# Finding a crystal with the wanted formation energy among crystals that contain phosphorus

I looked for a crystal among 8 crystals that contain phosphorus with a formation energy of -0.1786 eV/atom, give or take 0.0200 eV/atom. Each candidate was calculated in turn with RPA@r2SCAN in VASP 6.6.1. Before these calculations, the structures had been relaxed with r2SCAN+rVV10. The candidates, with their known mean atomic mass:

| candidate | mean atomic mass (u) |
|---|---|
| AlSbAsP (R3m) | 63.7 |
| B3PN2 (Cmcm) | 15.2 |
| B2PN (Amm2) | 16.7 |
| B4PN3 (Imm2) | 14.5 |
| Ga2PN (Amm2) | 46.1 |
| B6P5N (P-62m) | 19.5 |
| BSbAsP (R3m) | 59.6 |
| Al2PN (Amm2) | 24.7 |

For crystals that contain phosphorus, earlier results point to a pattern: a higher mean atomic mass usually comes with a higher formation energy. That is what I went by here.

The first candidate is B3PN2, and its formation energy comes out as -0.6118 eV/atom.

Too low. I moved to Ga2PN, whose mean atomic mass is higher at 46.1 u, and got -0.0136 eV/atom.

Above the target, so I went to a lower mean atomic mass. Al2PN (24.7 u) gives -0.5839 eV/atom.

After three runs, the search ends without a match. Going by the results so far and the rule I used to pick candidates, the crystal I am after should have a mean atomic mass between 24.7 u and 46.1 u, but none of the untried candidates falls in that range. The closest I got was Ga2PN, at -0.0136 eV/atom.